**Determination of the pressure that yields a target change in volume per atom in CdC6 (P6/mmm)**

Using VASP at the PBE level, we search for the pressure at which the change in volume per atom of CdC6 (P6/mmm) equals −18.08 % within 0.60 %. The available runs are restricted to settings of 1.5, 3, 4.5 and 6 GPa.

The first run, at 4.5 GPa, gives −28.15 %.

The value lies below the target. To establish the direction of change, a second run at 1.5 GPa is made, giving −18.21 %.

The value thus meets the target of −18.08 % within the stated tolerance, and the search ends here after two runs.